## Selecting from crystals that contain oxygen by band gap

This section identifies which of 10 crystals that contain oxygen has a band gap of 4.31 eV, within 0.20 eV. We calculated candidates one by one with PW91 in SIESTA. The candidates and their formation energy, taken from earlier calculations, are given below.

| candidate | formation energy (eV/atom) |
|---|---|
| LaMg2TaO6 (R-3) | -3.086 |
| BaMoAsPO8 (Cm) | -2.002 |
| Sr2Cu3I2O4 (I4/mmm) | -1.500 |
| AgTcO4 (I4_1/a) | -1.272 |
| MnCoCu2O4 (I-4m2) | -0.859 |
| Ta3WO8 (Pmmm) | -2.588 |
| ScZnTlO4 (R3m) | -2.041 |
| Ba2ZrSnO6 (Fm-3m) | -2.961 |
| Sc2AlGaO6 (R3) | -3.052 |
| InAgO (Cmme) | -0.367 |

We guided the choice by a trend seen in earlier results for crystals that contain oxygen. Those with a higher formation energy mostly show a smaller band gap.

1. The first calculation, for AgTcO4, gives 1.43 eV.
2. To raise the result, we chose Ta3WO8, whose formation energy is lower (-2.588 eV/atom). This gives 0.00 eV.
3. With Ta3WO8, the value moved away from the target. The formation energy is therefore not all that matters, and we continued the search. To raise the result, we chose LaMg2TaO6, whose formation energy is lower (-3.086 eV/atom). This gives 4.21 eV.

The result lies within the tolerance. This crystal is the one sought for a target of 4.31 eV, found after three runs.